## Biaxial strain in the (001) plane required for a target in-plane stress in NiPS3 (C2/m)

This record addresses the following question: at which biaxial strain in the (001) plane does the in-plane stress of NiPS3 (C2/m) reach -2.0 GPa, within 0.2 GPa? The answer is determined by calculations with r2SCAN+rVV10 in VASP. Results exist for the settings -1, -0.5, +0.5 and +1 % only. Intermediate settings were not computed.

A first calculation at -0.5 % gives -1.0 GPa.

As more stretching needs more tensile stress, and the value obtained so far was too high, the search continued with -1 %. The result was -2.0 GPa.

The search therefore ends, having required two runs in total.